This search aims to find the biaxial strain in the (001) plane at which SnO2 (rutile) attains a mean nearest-neighbour distance of 2.02 Å, to within 0.01 Å, using rigid-ion Morse calculations in LAMMPS 22 Jul 2025. Runs were possible at -1, 0, +1 and +2 % and at no other settings, which limits the question to these points.

Starting at +1 %, the calculation returns 2.06 Å.

The value so far was too high. Because stretching a crystal usually moves its atoms apart, the next run used 0 %, which gave 2.04 Å.

Following a linear estimate of about −1.0 % from the last two runs, we take the closest available setting, −1 %, which gives 2.02 Å.

This meets the target of 2.02 Å within the tolerance, and the search stops.